Goal: an effective hole mass of 0.76 mₑ, within 0.04 mₑ, among 13 crystals that contain magnesium. The effective hole mass comes from r2SCAN+D3(BJ) calculations in VASP, one candidate at a time. The band gap of each candidate is known from earlier calculations and is listed below.

| candidate | band gap (eV) |
|---|---|
| MgO (rock salt) | 5.89 |
| MgCd5Se3S3 (P3m1) | 1.42 |
| MgH2O2 (P-3m1) | 5.37 |
| Mg2SO4 (P2/c) | 0.99 |
| MgGeN2 (Pna2_1) | 3.35 |
| MgI2 (CdI2 type) | 4.11 |
| Mg3P2 (P-3m1) | 1.59 |
| CaMg2Bi2 (P-3m1) | 1.04 |
| MgSn5O6 (Cm) | 0.92 |
| Mg2In2Te2S3 (P-3m1) | 1.51 |
| MgSn3O4 (P4mm) | 1.16 |
| MgZnI4 (P2/m) | 2.43 |
| MgCl2 (R-3m) | 6.48 |

Among crystals that contain magnesium, the band gap and the effective hole mass have mostly risen together in earlier results: where the band gap is larger, the effective hole mass is usually larger. The search uses this as a guide.

First candidate: MgCl2, with an effective hole mass of 1.27 mₑ.

Since the value is too high, a smaller band gap is needed. MgGeN2 has 3.35 eV and gives 0.60 mₑ.

The last two results, on a straight line, call for a band gap near 4.10 eV. MgI2 comes closest with 4.11 eV and gives 0.76 mₑ.

So this is the crystal that fits the target of 0.76 mₑ. The search ends after three runs.